**Screening of crystals that contain lithium by volume per atom**

Among 15 crystals that contain lithium, the aim is to find one whose volume per atom equals 26.289 Å³ to within 0.700 Å³. Candidates are calculated one after another with PET-OMat-S in UPET 0.3.1.

The following table gives the known mean atomic mass of every candidate.

| candidate | structure | mean atomic mass (u) |
|---|---|---|
| Li2TaOsO6 | R3 | 48.1 |
| LiB | P6_3/mmc | 8.9 |
| Li6VBr4Cl4 | I4/mmm | 36.9 |
| Li2CdSnSe4 | I-42m | 70.1 |
| SrLi | CsCl type | 47.3 |
| Li4VSbO6 | C2 | 24.7 |
| Li4CoF7 | F-43m | 18.3 |
| Li6MnO4 | P6_3mc | 14.6 |
| LiMgAuSn | F-43m | 86.7 |
| Li8PtO6 | R-3 | 23.1 |
| Li3Al2GaO6 | C2/m | 20.0 |
| Li3CrS4 | P-43m | 25.1 |
| LiIn3 | P6_3/mmc | 87.8 |
| LiLa2NiSb4 | P-4m2 | 103.8 |
| LiMg14Ti | Amm2 | 24.7 |

The choice of candidates is guided by earlier results for crystals that contain lithium, in which a higher mean atomic mass mostly coincides with a larger volume per atom.

First, SrLi is calculated, giving a volume per atom of 38.103 Å³. Too high a value calls for a lower mean atomic mass, so LiB (8.9 u) follows. It gives 10.868 Å³. The last two results, joined by a straight line, point to a mean atomic mass of about 30.6 u. Li3CrS4, with 25.1 u, is the closest remaining candidate and gives 25.969 Å³. This crystal fulfils the condition, which concludes the search.